Runs at different values of the biaxial strain in the plane normal to [001] were performed with r2SCAN in the unnamed code in order to bring the volume per atom of Ti3Al (P6_3/mmc) to 15.99 Å³, within 0.10 Å³. Runs can be carried out at -4.25, -4.07, -1.35, -1.3, 0, +0.48, +0.71, +1.34, +2.13, +2.51 and +3.09 % and at no other settings.

The search is started at +0.71 %, which yields 16.73 Å³.

The last value was found to be too high. This points to the side of 0 %, because stretching a crystal usually gives it more volume, and a value of 16.56 Å³ was obtained with that setting.

The straight line through the two latest values crosses the target at roughly -2.381 %. Accordingly, -1.35 % is chosen as the nearest available setting, and 16.23 Å³ is obtained.

The target has not yet been reached in the direction taken, and the search is continued at -4.07 %, where 15.55 Å³ is obtained.

The search was ended without a match. Although 15.99 Å³ lies between the results of -4.07 % and -1.35 %, adjacent in the set of available settings, both deviate by more than the tolerance. The nearest value, 16.23 Å³, was obtained with -1.35 %, and interpolation places the target at about -2.310 %.